**Which of the crystals that contain carbon has the minimum direct gap we need**

I went looking among 11 crystals that contain carbon for one with a minimum direct gap of 4.593 eV (tolerance 0.200 eV), running VASP with TPSS on one candidate after another. The atomic positions and cells were taken from a prior r2SCAN relaxation.

These are the candidates, each with its known mean atomic mass:

```
candidate  structure  mean atomic mass (u)
CsCSN           Pnma                 47.75
TiSi3C4         P3m1                 22.52
Si7GeC8           Cm                 22.83
ZrSiC2          P3m1                 35.83
GeC2O6          C222                 21.41
SiC             R-3m                 20.05
Si7PbC8           Pm                 31.24
SnC           P6_3mc                 65.36
TiSi2C3         P3m1                 23.34
K2PtC2         P-3m1                 59.46
Si7SnC8           Cm                 25.71
```

Among crystals that contain carbon, a higher mean atomic mass has mostly gone with a smaller minimum direct gap in earlier results. I let that steer which candidate to try.

First up was SnC, at 0.695 eV.

Too low. Next I took GeC2O6, whose mean atomic mass is lower (21.41 u), and got 4.556 eV.

So this one fits, and I did not need to look further.